The question was which of 10 crystals that contain platinum had a Grüneisen parameter of 1.4, within 0.1. We calculated the Grüneisen parameter one candidate at a time, with PET-OMAD-S in UPET 0.3.1.

Each candidate had a bulk modulus from previous calculations. These values are listed below.

```json
[
  {"candidate": "LiPt", "structure": "WC type", "bulk modulus (GPa)": 128.81},
  {"candidate": "Al2Pt", "structure": "antifluorite", "bulk modulus (GPa)": 133.09},
  {"candidate": "Sc3Au2Pt", "structure": "P-3m1", "bulk modulus (GPa)": 119.62},
  {"candidate": "Cu6AuPt", "structure": "Fm-3m", "bulk modulus (GPa)": 171.92},
  {"candidate": "CdPtF6", "structure": "R-3", "bulk modulus (GPa)": 28.00},
  {"candidate": "Li2AlPt", "structure": "F-43m", "bulk modulus (GPa)": 86.59},
  {"candidate": "Co3PtSi4", "structure": "R3", "bulk modulus (GPa)": 223.10},
  {"candidate": "PtMo", "structure": "Pmma", "bulk modulus (GPa)": 287.77},
  {"candidate": "CdPt", "structure": "WC type", "bulk modulus (GPa)": 155.52},
  {"candidate": "Be5Pt", "structure": "F-43m", "bulk modulus (GPa)": 166.18}
]
```

We relied on a trend seen in crystals that contain platinum. Where the bulk modulus was higher, the Grüneisen parameter was mostly larger too. The next candidate was picked on that basis. CdPtF6 was calculated first. The Grüneisen parameter was 0.3. Too low. The next candidate needed a higher bulk modulus. Al2Pt had 133.09 GPa and gave 1.4. The crystal matched the target. We stopped here.